The question is which of 10 crystals of space group Cm reaches a density of 4.260 g/cm³ within 0.100 g/cm³. Calculations with r2SCAN in VASP address one candidate at a time. Candidates and their known mean atomic mass:

```
candidate    mean atomic mass (u)
GeSn3C2                        75
Al2Ga2SbN3                     45
MgZn2O3                        34
In2PN                          69
Ge3PbTe4                      117
Pd6Pt2SiGe7                    98
Si2GeSnC                       52
Sc3B5N8                        19
MgZnCd2S4                      55
Zn3Hg5Se4S4                   103
```

Guide for the choice: in earlier results on crystals of space group Cm, those with a higher mean atomic mass mostly had a higher density. Candidate 1, Pd6Pt2SiGe7: density 10.118 g/cm³. Too high. Next is MgZn2O3, with the lower mean atomic mass of 34 u, giving 4.745 g/cm³. By a linear estimate from the last two results, the target lies at about 28 u in mean atomic mass. Next is Sc3B5N8 (19 u): 3.296 g/cm³. Outcome: no match. Expected mean atomic mass: 19 u to 34 u, based on results to date and the rule guiding the search. Untried candidates in this interval: none. Closest: MgZn2O3, at 4.745 g/cm³. Total: three runs.